## Search over biaxial strain in its plane for the band gap of ZrHfSnSe6 (single layer)

Goal: find the biaxial strain in its plane at which the band gap of ZrHfSnSe6 (single layer) reaches 0.467 eV, within 0.010 eV. Calculated with PBEsol in VASP. The available settings are 0, +1.5, +3 and +4.5 %. Nothing in between can be run.

Run 1, at +3 %, gives 0.542 eV. Too high. One run does not show which way to go. Second run at 0 %: 0.391 eV. A line through the last two points hits the target near +1.5 %. Closest option is +1.5 %. Got 0.465 eV. Close enough to 0.467 eV. Search done after three runs.